The question is which biaxial strain in the (001) plane brings the band gap of NaBiBr2F2 (P4mm) to 1.69 eV, within 0.02 eV. Calculations with PBE in GPAW 26.7.0 answer it. The available settings are -1, 0, +1 and +2 %. No others can be run.

At 0 %, the first result is 1.54 eV. This undershoots the target. A second setting, −1 %, tests the direction. The result is 1.41 eV. Fitting a straight line to the last two points puts the target at about +1.2 %. The run at +1 %, the nearest option, gives 1.64 eV. The direction was right, the step too short. So the search continues to +2 %. The result is 1.72 eV. No setting meets the target. The neighbouring settings +1 % and +2 % bracket 1.69 eV. Neither result is within the tolerance. The closer one is +2 %, at 1.72 eV. A straight line between the two reaches 1.69 eV at about +1.6 %.

The runs are collected below. They are listed in the order they were carried out.

```
strain (%)  band gap (eV)
0                    1.54
−1                   1.41
1                    1.64
2                    1.72
```